The aim was to find, among 10 crystals that contain boron, a crystal with a bulk modulus of 125.4 GPa within 7.0 GPa. Calculations used PBEsol in Quantum ESPRESSO, one candidate after another. The table below lists the formation energy of each candidate from earlier calculations.

```
candidate,structure,formation energy (eV/atom)
B2SeC,I-42d,0.034
LiBC,P6_3/mmc,-0.399
CsKB6H6,F-43m,-0.294
B4SbAs3,P-43m,0.123
GaB2P3,P3m1,-0.198
B3SbAsP,Imm2,0.059
Zr2NbB6,R-3m,-0.989
ZrB2,P6/mmm,-1.084
TiTa2B6,R-3m,-0.885
Al3BP4,P-43m,-0.387
```

Earlier results for crystals that contain boron show that those with a higher formation energy mostly have a lower bulk modulus. We used this to guide the choice.

1. We began with B2SeC, which gives 199.8 GPa.
2. To lower the result, we chose B4SbAs3, whose formation energy is higher (0.123 eV/atom). This gives 129.2 GPa.

This is the crystal that was sought.